Which of 10 crystals of space group P4mm has a mean nearest-neighbour distance of 2.6266 Å, within 0.0300 Å? I calculated the mean nearest-neighbour distance for one candidate at a time, using PET-OMat-S in UPET. The table gives the known mean atomic mass of each candidate.

```
candidate    mean atomic mass (u)
Hf2Sn2PI                    125.4
TiRu2MoN2                    62.3
Cd3CoAgAu3                  136.9
CoNiCuPt                     94.1
Fe3NiPt                      84.3
Hf2Si2PI                     95.2
Ti2Nb2Cu5Ag                  70.7
CoCu2Ag3                     84.9
TiSnPb2O6                    67.7
Hf2Ge2PI                    110.0
```

For crystals of space group P4mm, earlier results show a larger mean nearest-neighbour distance mostly in those with a higher mean atomic mass. The search follows this. The first candidate is Hf2Si2PI, with a mean nearest-neighbour distance of 2.6956 Å. Above the target. CoCu2Ag3 has a lower mean atomic mass, 84.9 u, and gives 2.6252 Å. This is the crystal I was looking for, so the search ends here.